## Which share of Zn replaced by Hg gives the wanted volume per atom for ZnTe (zinc blende)

I want the share of Zn replaced by Hg at which the volume per atom of ZnTe (zinc blende) reaches 34.7 Å³, within 0.3 Å³. I calculate it with PBEsol in Quantum ESPRESSO. The available settings are 0, 25, 50, 75 and 100 %, and nothing in between.

At 50 % the result is 31.2 Å³.

Too low. One run does not show which way to go, so I try 0 %. It gives 28.0 Å³.

Further from the target than before. I switch sides and run 75 %, which gives 32.9 Å³.

Right way, too small a step. I try 100 %, which gives 34.7 Å³.

This is close enough to 34.7 Å³. The search ends after four runs.